We search 8 crystals that contain potassium for a minimum direct gap of 1.14 eV, within 0.10 eV. Each candidate needs its own calculation. These use BLYP in Quantum ESPRESSO. Structure relaxation was done separately, with r2SCAN. We already have the mean atomic mass of each candidate. The table shows these values.

| candidate | structure | mean atomic mass (u) |
|---|---|---|
| KCl | rock salt | 37.3 |
| K2CaSiO4 | I-42m | 26.3 |
| RbKInAgCl6 | F-43m | 56.0 |
| KPbBr3 | cubic perovskite | 97.2 |
| K2PtI3Br | Amm2 | 104.8 |
| K2GeSnI6 | Pm | 103.1 |
| K2Na2I2O | I4/mmm | 56.3 |
| K2GeSnCl6 | Pm | 48.2 |

We know something about crystals that contain potassium from earlier results. When their mean atomic mass rises, their minimum direct gap mostly falls. So a candidate with a higher mean atomic mass likely has a smaller minimum direct gap.

The first candidate is K2Na2I2O. Its minimum direct gap comes out as 1.57 eV.

The result is above the target. The next candidate should have a higher mean atomic mass. We take KPbBr3, whose mean atomic mass is 97.2 u. It gives 1.74 eV.

With KPbBr3, the result moved in the wrong direction. The rule of thumb failed here. Other factors besides the mean atomic mass must matter. The search goes on. We are above the target. Next is K2PtI3Br, with a higher mean atomic mass of 104.8 u. Its result is 1.12 eV.

The tolerance is met. We have found the crystal we were looking for.